Our target is a density of 5.86 g/cm³ for ZrHfSi2O8 (I-4m2), within 0.01 g/cm³, and the setting to vary is the biaxial strain in the (110) plane. Each run is a PBEsol calculation in VASP 6.6.1. Only certain settings are open to the calculations here, namely -2, -1, 0, +1 and +2 %.

Starting at +1 %, we obtain 5.76 g/cm³.

Because stretching a crystal usually lowers its density, a value that is too low points towards 0 %. Running that setting yields 5.81 g/cm³.

The linear estimate from the two latest runs is about -1.0 %. Running at -1 %, the nearest possible setting, gives 5.86 g/cm³.

The result is within the tolerance, so the search finishes after three runs.